We seek, among 9 crystals that contain arsenic, a crystal whose elastic constant C13 is 50.14 GPa, to within 4.00 GPa. Candidates are calculated one after another with r2SCAN in the unnamed code. The table below lists the volume per atom of each candidate, as known from earlier calculations.

| candidate | volume per atom (Å³) |
|---|---|
| Al5AsP4 (I-4) | 20.991 |
| AlGa2Sb2As (P3m1) | 26.810 |
| Ga3CuAs2Se2 (P-4m2) | 22.299 |
| Al2GaSbAs2 (P3m1) | 24.983 |
| Ga5AsP4 (I-4) | 20.715 |
| AlGa2AsP2 (P3m1) | 21.157 |
| WSiAs (P4/nmm) | 15.432 |
| In5AsP4 (I-4) | 26.278 |
| Mo2AsN (P-6m2) | 12.874 |

Among crystals that contain arsenic, a larger volume per atom has in earlier results mostly gone together with a lower elastic constant C13. The search draws on this tendency.

The search starts with WSiAs. The result is 127.11 GPa. The next candidate, Ga3CuAs2Se2, has a larger volume per atom of 22.299 Å³, since the last result was too high. It gives 53.39 GPa. This meets the target of 50.14 GPa within the tolerance. The crystal sought has been found after two runs.